### Which of the crystals with the zinc-blende structure that contain germanium has the wanted density

To find a crystal with a density of 8.5 g/cm³, within 0.2 g/cm³, among 9 crystals with the zinc-blende structure that contain germanium, we calculate the density of the candidates one by one, with PET-MAD-S 1.6 in UPET 0.3.1. The mean atomic mass is already known for each candidate, as listed below.

```
candidate  mean atomic mass (u)
TiGe                         60
GeTe                        100
PtGe                        134
GeC                          42
GeS                          52
GePb                        140
TaGe                        127
SiGe                         50
GeSn                         96
```

Among crystals with the zinc-blende structure that contain germanium, a higher mean atomic mass has mostly gone with a higher density in earlier results. We use this to decide which candidate to try. First we calculate PtGe and obtain 10.3 g/cm³. Since the value is too high, we pick a candidate with a lower mean atomic mass. That is GeTe, at 100 u, which yields 4.4 g/cm³. Treating the last two results as lying on a straight line, we expect the target near a mean atomic mass of 124 u. We take TaGe, whose mean atomic mass of 127 u is closest, and get 8.6 g/cm³. With this crystal the target of 8.5 g/cm³ is met, and the search ends after three runs.